This section looks for an ionisation energy of 5.471 eV, to within 0.050 eV, among 13 films with (11-20) faces that contain selenium. The ionisation energy of each candidate is computed separately with PBE in the unnamed plane-wave code.

For each candidate, the band gap from earlier calculations is given in the table.

```
candidate	crystal structure	film	band gap (eV)
ZnCdSe2(11-20)	R3m	4.2 Å	2.089
Cd2TeSe(11-20)	P3m1	6.8 Å	1.655
GeSn2Te2Se(11-20)	P3m1	4.3 Å	0.943
Cd5Te4Se(11-20)	R3m	6.9 Å	1.432
Cd2Hg2Te3Se(11-20)	R3m	4.6 Å	1.482
Cd4SeS3(11-20)	P3m1	6.4 Å	1.900
Cd3Hg2Se2S3(11-20)	R3m	6.4 Å	1.202
Zn2Hg3Te3Se2(11-20)	R3m	8.9 Å	0.906
ZnCdTeSe(11-20)	R3m	19.7 Å	1.020
NaLaSeO(11-20)	R3m	8.0 Å	2.350
BeCdTeSe(11-20)	P3m1	12.5 Å	1.557
SnPb4Te2Se3(11-20)	R3m	8.9 Å	0.972
Zn2SeS(11-20)	P3m1	4.0 Å	2.765
```

Among films with (11-20) faces that contain selenium, a larger band gap has mostly gone with a higher ionisation energy in earlier results, and the search uses this as a guide.

A first calculation for ZnCdSe2(11-20) gives 5.817 eV. Above the target, the search moves to a smaller band gap and takes Cd2TeSe(11-20) (1.655 eV). This gives 5.615 eV. A straight line through the last two results puts the target at a band gap of about 1.346 eV. Of the remaining candidates, Cd5Te4Se(11-20) comes nearest (1.432 eV) and gives 5.356 eV. Joining the last two results by a straight line gives about 1.531 eV as the band gap for the target. BeCdTeSe(11-20), with 1.557 eV, is nearest among those left and gives 5.468 eV. The crystal matches the target value 5.471 eV within the tolerance, which ends the search.